## Finding the biaxial strain in the (001) plane that gives AlGaIn2O6 (Cm) a target density

The task is to find the biaxial strain in the (001) plane that gives AlGaIn2O6 (Cm) a density of 5.81 g/cm³, to within 0.02 g/cm³. The runs use PBEsol in VASP. Calculations are available only at the following settings: 0, +1.5, +3 and +4.5 %.

Starting at 0 %, the run gives 6.02 g/cm³. So far the result is too high. It is known that stretching a crystal usually lowers its density. The search therefore continues with +3 % and obtains 5.81 g/cm³. The target is reached at +3 %, with 5.81 g/cm³, after two runs.